The task is to find the pressure at which HfSnO4 (P-4m2) has a lattice parameter a of 3.519 Å, to within 0.003 Å. The calculations use PET-MAD-S 1.6 in UPET 0.3.1. Keep in mind that runs exist only for 0, 3, 6, 9 and 12 GPa, so the answer must be one of these settings.

A first calculation at 0 GPa yields 3.569 Å. Because pressure usually shortens the lattice parameters, a result that is too high tells us which side to search on. The next run uses 3 GPa and gives 3.555 Å. A straight line through the last two runs reaches the target at about 10.7 GPa. The nearest available setting is 12 GPa, which gives 3.518 Å. This meets the target within the tolerance, and the search stops after three runs.